Question: which biaxial strain in the (001) plane gives ZrTiO4 (P2/c) a strain normal to the plane of -2.24 %, to within 0.30 %? Runs with UPET at the PET-OMat-S level settle it. The possible settings are -2.4, -1.2, +1.2 and +2.4 %, and no others.

First result: 3.65 %, at -2.4 %. With the value too high and given that a crystal that is stretched in a plane usually gets thinner across it, the search continues at +1.2 %: -1.65 %. Continuing in the same direction to +2.4 % gives -3.12 %, since the last step was not enough. No available setting reaches -2.24 % within tolerance. It lies between the results for the neighbours +1.2 % and +2.4 %, of which +1.2 % is closer, with -1.65 %. A straight line between them gives about +1.7 %.